**Finding the biaxial strain in the (001) plane that gives HfO2 (rutile) a chosen band gap**

The task: find the biaxial strain in the (001) plane at which HfO2 (rutile) has a band gap of 3.68 eV, within 0.01 eV. We calculate with LDA in GPAW 26.7.0. We treat the settings as a discrete list: 0, +1.2, +2.4 and +3.6 %. A run at any value outside this list is not possible.

We begin at 0 %, which gives 3.84 eV.

Our first choice is the setting at one end of the range, and the result is too high. Only one side is left to search. We continue with +1.2 %, which gives 3.76 eV.

The last two runs, joined by a straight line, put the target at about +2.4 %. We take +2.4 % as the nearest setting and find 3.68 eV.

With this value inside the tolerance, the search is complete after three runs.